This search looks for a crystal among 10 crystals of three elements whose minimum direct gap comes to 2.14 eV, to within 0.05 eV. Each is calculated in turn with rSCAN in VASP. Geometry came from a prior r2SCAN+D3(BJ) relaxation.

Candidates with their known mean atomic mass:

```
candidate,mean atomic mass (u)
NbCl3O (P4_2/mnm),43.1
Hf2TiS6 (C2/m),66.4
W2SeS3 (P2_1/m),90.5
Hf2SnS6 (C2/m),74.2
Hf3Se5S (R3),106.9
Zr2Sn3Se10 (C2/m),88.6
Sc6Te7Se2 (C2/m),88.1
WMoSe4 (C2/m),99.3
WTeSe (P-3m1),130.1
ZnSn5O6 (Pm),62.9
```

Guide for the selection: in earlier results for crystals of three elements, mean atomic masses and minimum direct gaps mostly move in opposite directions.

Run 1, Sc6Te7Se2: 1.51 eV. This lies below the target. A crystal with a lower mean atomic mass is tried next: ZnSn5O6, at 62.9 u. The result is 1.91 eV. The last two points, joined by a straight line, reach the target at mean atomic mass ≈ 48.4 u. Next NbCl3O (43.1 u): 2.75 eV. After three runs, the search stops here. The trend in the results and the search rule place the wanted mean atomic mass between 43.1 u and 62.9 u, and no untried crystal has a value there. The nearest was ZnSn5O6's, at 1.91 eV.